### Search over pressure for a target minimum direct gap of MgS (rock salt)

For MgS (rock salt), the pressure was sought at which the minimum direct gap equalled 3.850 eV to within 0.040 eV. The minimum direct gap was calculated with LDA using Elk. The calculations used structures that had previously been relaxed with PBE. Only the settings 0, 2.5, 5 and 10 GPa were accessible to the calculations.

The first run, at 0 GPa, gave 3.392 eV.

Since the first run already lay at an end of the range and fell below the target, the remaining choices lay on a single side. The search moved to 5 GPa, where the result was 3.865 eV.

This value satisfied the tolerance set for the target, and the search finished after two runs in total.

Interpolation between the runs indicated that exactly 3.850 eV would be reached at about 4.84 GPa.